Effective electron mass among crystals that contain silver

Among 13 crystals that contain silver, which one has an effective electron mass of 0.47 mₑ, within 0.04 mₑ? Calculations with PBE in VASP 6.6.1 check one candidate at a time. Each candidate has a known band gap from earlier calculations. See the table.

\begin{tabular}{lrr}
\hline
candidate & structure & band gap (eV) \\
\hline
LiAgBrCl & P4/mmm & 1.1 \\
AgIO3 & P6\_3 & 2.3 \\
Ag4I3Cl & Pm-3m & 0.4 \\
RbAgSe & I4/mmm & 1.5 \\
Ag2Si2O5 & P2 & 1.1 \\
Na2LiAg2F5 & Imm2 & 0.8 \\
Ag3BrCl2 & Immm & 0.8 \\
Ta2AgHO6 & R3 & 2.3 \\
KAgO & I4/mmm & 1.5 \\
Li3Ag2BrCl4 & R3m & 1.9 \\
Li4AgI5 & R-3m & 2.6 \\
Ag3BiS3 & R3c & 0.9 \\
Ag3TeS3Cl & R3m & 1.1 \\
\hline
\end{tabular}

Earlier results for crystals that contain silver show that a larger band gap mostly goes with a larger effective electron mass. We use this to choose.

Ag2Si2O5 is calculated first. Its effective electron mass is 0.56 mₑ. This is too high, so we need a smaller band gap. Ag3BiS3 has 0.9 eV. Its result is 0.45 mₑ. This is the crystal we were looking for.